Matching a required band gap within a set of crystals of space group P-43m that contain arsenic

Using PBEsol in Elk 10.4.9, calculate the band gap of 10 crystals of space group P-43m that contain arsenic one by one until one comes to 0.478 eV within 0.030 eV. All crystal structures had first been relaxed with PBE.

Each candidate's mean atomic mass, known beforehand, is listed below.

| candidate | mean atomic mass (u) |
|---|---|
| Al4SbAs3 | 56.8 |
| In4SbAs3 | 100.7 |
| Ga4As3P | 66.8 |
| Ga4SbAs3 | 78.2 |
| Ga3InAs4 | 78.0 |
| Sn3As4 | 93.7 |
| In4As3P | 89.4 |
| Ga3BAs4 | 65.0 |
| Al4As3P | 45.5 |
| Ga3AlAs4 | 67.0 |

Guide for the search: among crystals of space group P-43m that contain arsenic, the mean atomic mass and the band gap have mostly moved in opposite directions in earlier results, a higher mean atomic mass going with a smaller band gap.

1. Run 1: Sn3As4, with a band gap of 0.314 eV.
2. That is below the target. Moved to a lower mean atomic mass with In4As3P, at 89.4 u. Result: 0.000 eV.
3. The result for In4As3P runs counter to the rule and away from the target, which shows the mean atomic mass is not all that matters. The search goes on. Going to a lower mean atomic mass because the value is too low: Ga3AlAs4, mean atomic mass 67.0 u, result 0.411 eV.
4. A straight line through the last two results puts the target at a mean atomic mass of about 63.3 u. Nearest of those left is Ga3BAs4, at 65.0 u, and it gives 0.486 eV.

This crystal meets the target of 0.478 eV. Search ended after four runs.